The task is to pick out, from 13 crystals that contain bismuth, a crystal whose elastic constant C33 is 145.25 GPa within 6.00 GPa. Each candidate is calculated in turn with PET-OMAD-S, using UPET 0.3.1. The table below lists the volume per atom for each candidate, taken from earlier calculations.

| candidate | structure | volume per atom (Å³) |
|---|---|---|
| BaMg2Bi2 | P-3m1 | 33.38 |
| Cs2AgBiI6 | P4/mmm | 43.76 |
| Li7BiO6 | R3 | 9.83 |
| KSnBi | P6_3mc | 37.62 |
| CuAgPdBi | P3m1 | 18.40 |
| Ga3BiN2 | I-4m2 | 16.81 |
| NiBiO3 | R3c | 11.11 |
| AlGa2Bi3 | P-3m1 | 25.27 |
| Al6BiSb5 | P-4m2 | 29.59 |
| CaSn2BiAs | P3m1 | 29.73 |
| Pb2Bi | P6_3/mmc | 30.43 |
| CaCd2BiAs | P3m1 | 26.54 |
| ScAl2BiN4 | R-3m | 10.90 |

Among crystals that contain bismuth, a larger volume per atom has mostly gone with a lower elastic constant C33 in earlier results. That helped decide which candidate to try. The first calculation, for KSnBi, gave 28.83 GPa. That is too low, so the next candidate has a smaller volume per atom: AlGa2Bi3, with 25.27 Å³. It gave 82.57 GPa. Drawing a straight line through the last two results, the target should lie near a volume per atom of 10.87 Å³. The closest remaining candidate is ScAl2BiN4 (10.90 Å³), which gave 402.42 GPa. A straight line through the last two results puts the target at a volume per atom of about 22.45 Å³. Of the candidates left, CuAgPdBi comes nearest, at 18.40 Å³, and it gave 145.41 GPa. Since that is close enough to 145.25 GPa, this crystal is the one the search was meant to find, and the search ends after four runs.